This section searches 11 crystals of space group Cmmm for a crystal with a density of 10.50 g/cm³, allowing a deviation of 0.20 g/cm³. Calculations with EAM in LAMMPS 22 Jul 2025 are carried out for one candidate after another.

The mean atomic mass of each candidate is already known and is listed in the table below.

| candidate | mean atomic mass (u) |
|---|---|
| ZrTaMo | 122.71 |
| ZrTa | 136.09 |
| AgPd3 | 106.78 |
| Co3Ni2Pd5 | 82.63 |
| AuPd3 | 129.06 |
| CoNi2Pt | 92.85 |
| CuPd3 | 95.70 |
| Al7Ag | 37.09 |
| Fe4Co3Pd | 63.32 |
| CoNiPd2 | 82.62 |
| TaMo5 | 110.12 |

For crystals of space group Cmmm, earlier results show a general trend: where the mean atomic mass is higher, the density is mostly higher. This trend guides the choice.

The first calculation is made for ZrTaMo and yields 11.11 g/cm³. The result lies above the target, so the search turns to TaMo5, whose mean atomic mass of 110.12 u is lower. Its calculated value is 11.47 g/cm³. The result for TaMo5 moved away from the target, against the rule of thumb, so the mean atomic mass is not the only factor that matters. The search continues. Since the result is above the target, a crystal with a lower mean atomic mass is chosen next. This is CuPd3, whose mean atomic mass is 95.70 u, and its result is 11.23 g/cm³. From the last two results, a linear estimate puts the target at a mean atomic mass of about 51.84 u. The best match among the remaining candidates is Fe4Co3Pd, with 63.32 u. It gives 8.94 g/cm³. A linear estimate from the last two results suggests a mean atomic mass of roughly 85.38 u. The closest remaining candidate is Co3Ni2Pd5 (82.63 u), which yields 10.43 g/cm³. Since this result is within the tolerance of the target value, the search among the candidates is complete.